Cu8SeSO2 (F-43m): setting the volume per atom by biaxial strain in the (001) plane

For Cu8SeSO2 (F-43m), the biaxial strain in the (001) plane is varied until the volume per atom reaches 16.286 Å³, within 0.006 Å³. Each value comes from PBEsol in VASP. Only the settings -3, -2, -1 and 0 % are available for runs.

Starting at −2 %, the result is 16.252 Å³.

The value so far is too low. Since stretching a crystal usually gives it more volume, the next setting is 0 %, which gives 16.319 Å³.

A straight line through the two latest runs hits the target near −1.0 %, so the next run is at −1 %. It gives 16.289 Å³.

This is within the tolerance, so the search ends.

The table below lists all runs described above, in the order in which they were made.

| strain (%) | volume per atom (Å³) |
|---|---|
| −2 | 16.252 |
| 0 | 16.319 |
| −1 | 16.289 |